The aim is to find which of 11 crystals of two elements has a density of 14.02 g/cm³ to within 0.50 g/cm³. Candidates are taken one at a time and calculated with PBE in the unnamed plane-wave code. For every candidate we already know the mean atomic mass, as listed below.

<table>
<tr><th>candidate</th><th>structure</th><th>mean atomic mass (u)</th></tr>
<tr><td>GaS3</td><td>Im-3m</td><td>41</td></tr>
<tr><td>LiF</td><td>R32</td><td>13</td></tr>
<tr><td>AlAs4</td><td>P2_1/c</td><td>65</td></tr>
<tr><td>Be2S3</td><td>P-4m2</td><td>23</td></tr>
<tr><td>Cs2Ti</td><td>P4/mmm</td><td>105</td></tr>
<tr><td>Si3B2</td><td>P4/mbm</td><td>21</td></tr>
<tr><td>AlCo</td><td>NiAs type</td><td>43</td></tr>
<tr><td>MnPt</td><td>P4/mmm</td><td>125</td></tr>
<tr><td>SnTe</td><td>P6_3/mmc</td><td>123</td></tr>
<tr><td>CuW2</td><td>P6/mmm</td><td>144</td></tr>
<tr><td>As2F3</td><td>P-3m1</td><td>41</td></tr>
</table>

Earlier results for crystals of two elements show that those with a higher mean atomic mass mostly also have a higher density. We used this to guide the choice of candidates.

Our first candidate, Be2S3, gives a density of 2.26 g/cm³.

Since the value is too low, the next choice is CuW2, with a higher mean atomic mass of 144 u. Its result is 15.43 g/cm³.

A straight-line estimate through the latest two results gives a mean atomic mass of about 131 u. Of the candidates not yet calculated, MnPt lies nearest, at 125 u, and yields 13.70 g/cm³.

This crystal therefore meets the requirement, which completes the search after three runs.